The aim is to find the strain along [001] under uniaxial stress at which the mean nearest-neighbour distance of SiGe2C (Cm) reaches 2.0788 Å, within 0.0007 Å. Calculations with PET-MAD-S 1.6 in UPET are used. Runs can be made at 0, +1.5, +3 and +4.5 % and at no other settings.

A first run at +4.5 % gives 2.0873 Å. The value so far is too high. Since stretching a crystal usually moves its atoms apart, the next setting is +3 %, which gives 2.0835 Å. By linear estimate from the last two runs, the target lies at about +1.1 %. The run at +1.5 %, the nearest setting available, gives 2.0785 Å. This satisfies the target within tolerance, and the search ends.

The runs, listed in the order in which they were made:

```
strain (%)  mean nearest-neighbour distance (Å)
4.5                                      2.0873
3                                        2.0835
1.5                                      2.0785
```